# Searching crystals that contain calcium for a given volume per atom

The runs below search 9 crystals that contain calcium for one whose volume per atom is 15.4 Å³, allowing 0.7 Å³ either way. Each run covers one candidate and uses PET-OMat-S in UPET 0.3.1.

The following table shows the mean atomic mass of all candidates, known in advance.

| candidate | mean atomic mass (u) |
|---|---|
| CaZnFe4O8 (R3m) | 32.63 |
| CaHfN2 (P4/nmm) | 61.65 |
| CaCoNiSi2 (I-4m2) | 42.77 |
| Ca3AsBr3 (Pm-3m) | 62.12 |
| CaNiSi2O6 (C2/c) | 25.09 |
| Rb2Ca2BrCl5 (Cmmm) | 50.82 |
| CaCO3 (Ama2) | 20.02 |
| Ca2WMoO8 (I-4) | 40.66 |
| CaMn2P2 (P-3m1) | 42.38 |

The choice of candidates is guided by earlier results for crystals that contain calcium. In these, a higher mean atomic mass has mostly come with a larger volume per atom. First, Ca2WMoO8 is calculated. Its volume per atom is 13.5 Å³. That is below the target. The next candidate therefore has a higher mean atomic mass: CaCoNiSi2, at 42.77 u, which gives 15.1 Å³. It matches the target of 15.4 Å³, so the search ends here.